We calculate the minimum direct gap of 9 crystals with the rock-salt structure one by one with G0W0@LDA in ABINIT until one reaches 13.95 eV within 0.30 eV. We use crystal structures that were relaxed beforehand with PBEsol. Each candidate comes with a known mean atomic mass, collected in the table below.

\begin{tabular}{lr}
\hline
candidate & mean atomic mass (u) \\
\hline
CaTe & 83.84 \\
LiCl & 21.20 \\
YN & 51.46 \\
MgS & 28.18 \\
AlN & 20.49 \\
LiBr & 43.42 \\
LiI & 66.92 \\
LiF & 12.97 \\
KF & 29.05 \\
\hline
\end{tabular}

Among crystals with the rock-salt structure, a higher mean atomic mass mostly goes with a smaller minimum direct gap, according to earlier results. The search uses this to pick the next candidate.

We begin with YN, which gives 1.27 eV. To bring the result up, we take a crystal with a lower mean atomic mass, namely LiF at 12.97 u. Its result is 13.99 eV. The result matches the target within the tolerance, which identifies this crystal as the one sought.